## NiTe (NiAs type): locating a target density as a function of biaxial strain in the (0001) plane

This search addresses the biaxial strain in the (0001) plane at which NiTe (NiAs type) attains a density of 8.811 g/cm³ (tolerance 0.009 g/cm³), using VASP at the PBEsol level. The search was confined to the discrete settings -1.5, -1, -0.5 and 0 %.

The search is started at 0 %, where 8.741 g/cm³ is obtained.
Because stretching a crystal usually lowers its density and the current value was too low, -0.5 % was chosen for the next run, giving 8.787 g/cm³.
The last step went in the right direction but not far enough, so -1 % is tried next, giving 8.832 g/cm³.
No setting meets the tolerance. The neighbouring settings -1 % and -0.5 % give results either side of the target of 8.811 g/cm³, but neither lies close enough. The nearer is -1 %, with 8.832 g/cm³, and a straight line between the two results reaches 8.811 g/cm³ at about -0.77 %.